This search addresses the pressure at which Si2GeN4 (R3m) attains a band gap of 4.698 eV (tolerance 0.009 eV), using GPAW 26.7.0 at the GLLB-SC level. The crystal structures had been relaxed beforehand with LDA. Calculations were restricted to 0, 2.5, 5, 7.5 and 10 GPa.

At 0 GPa, a value of 4.609 eV is obtained. The value from the first run at an extreme setting was found to be too low, which left settings on one side only. 5 GPa was taken next and gave 4.704 eV. The result falls within the tolerance, and the search was terminated at this point.